## Finding the pressure that gives LiF (rock salt) a chosen density

For LiF (rock salt), the density should reach 3.059 g/cm³, within 0.010 g/cm³. The task is to find the pressure at which this happens. Each run is an rSCAN calculation in VASP. Results can be computed for 0, 2.5, 5, 7.5 and 10 GPa, but not for any other setting.

I started at 0 GPa. This gives 2.767 g/cm³. So far the result is too low. Since pressure raises the density, the next setting should be 5 GPa. The run with 5 GPa gives 2.921 g/cm³. The last two runs define a straight line. This line reaches the target at roughly 9.5 GPa. The run at the nearest setting, 10 GPa, gives 3.059 g/cm³. This value is close enough to 3.059 g/cm³. No further runs are needed.

The next table summarizes the runs. Each row is one run, in the order it was made.

| pressure (GPa) | density (g/cm³) |
|---|---|
| 0 | 2.767 |
| 5 | 2.921 |
| 10 | 3.059 |